Here the question was which of 15 crystals that contain oxygen reaches a density of 5.07 g/cm³, to within 0.10 g/cm³. The candidates were done one after another with CHGNet 0.3.0 in the chgnet package.

The table below gives the mean atomic mass of each candidate, which was known in advance.

```
candidate          structure  mean atomic mass (u)
BaSrTi2O6             P4/mmm                    42
SrCrInO4                I4mm                    45
SrSnO3      cubic perovskite                    51
GeO2                P4_12_12                    35
CuSeO4                  Cmcm                    34
KLaZrSnO6                I-4                    48
Sc2O3                   Ia-3                    28
BaLaGaO4                I4mm                    59
Ca2PdO3                 Immm                    39
La2TiZnO6                R-3                    49
MgZnO2                  R-3m                    30
Cs2CdSeSO6               R3m                    53
Ta2O5                   C2/c                    63
ScBO3                   R-3c                    21
Sr2ZrTiO6              Fm-3m                    41
```

For crystals that contain oxygen, earlier results suggest a trend: the mean atomic mass and the density tend to rise together, so those with a higher mean atomic mass mostly have a higher density. This guides which one to pick. For the first run I took SrCrInO4, and the result is 5.85 g/cm³. The result is above the target. I therefore moved to a crystal with a lower mean atomic mass, namely Ca2PdO3 (39 u), which gives 4.78 g/cm³. Drawing a straight line through the last two points, the target should lie near a mean atomic mass of 41 u. The closest remaining candidate is Sr2ZrTiO6 at 41 u, which gives 5.05 g/cm³. This is close enough to the target of 5.07 g/cm³, so the search ends here, after three runs.